The search covers 13 crystals that contain strontium. The goal is an effective electron mass of 0.33 mₑ within 0.04 mₑ, calculated for each candidate in turn with GLLB-SC in GPAW. The structures come from an earlier relaxation with PBEsol, not with the method used here.

Previous calculations supply the band gap of all candidates, listed below.

| candidate | structure | band gap (eV) |
|---|---|---|
| BaSr3F8 | Pm-3m | 12.161 |
| Sr3GeTe | P3m1 | 1.545 |
| SrZnCdAs2 | P3m1 | 0.526 |
| SrMgF4 | R-3m | 11.421 |
| Sr2ZnN2 | I4/mmm | 2.362 |
| SrCO3 | Pnma | 7.851 |
| SrSiN2 | Cmce | 5.173 |
| SrCdF4 | R-3m | 7.858 |
| SrSb2O6 | P-31m | 5.746 |
| SrAlSiH | P3m1 | 1.453 |
| Sr2TiSnO6 | I4/m | 5.340 |
| BaSrPbF6 | P3m1 | 8.058 |
| SrTiO3 | P4mm | 3.983 |

The choice follows a trend from earlier results for crystals that contain strontium. Where the band gap is larger, the effective electron mass is mostly larger as well. You start with Sr2TiSnO6, which gives 0.68 mₑ. That is too high, so the next candidate has a smaller band gap: Sr3GeTe, with 1.545 eV. It gives 0.35 mₑ. That matches the target of 0.33 mₑ, and the search ends after two runs.